The biaxial strain in the (010) plane at which ScInSi2O7 (C2) attains a chosen strain normal to the plane

Here the question is at which biaxial strain in the (010) plane the strain normal to the plane of ScInSi2O7 (C2) comes to 2.47 % (within 0.20 %). Calculations with PBEsol in VASP 6.6.1 provide the answer. Runs are available at -2, -1, +1 and +2 % and at no other settings.

Beginning at −1 %, we find 1.15 %. The value so far is too low. Since a crystal that is stretched in a plane usually gets thinner across it, the next run moved to −2 %, which gave 2.34 %. At −2 % we obtain 2.34 %, close enough to 2.47 %, and the search ends after two runs.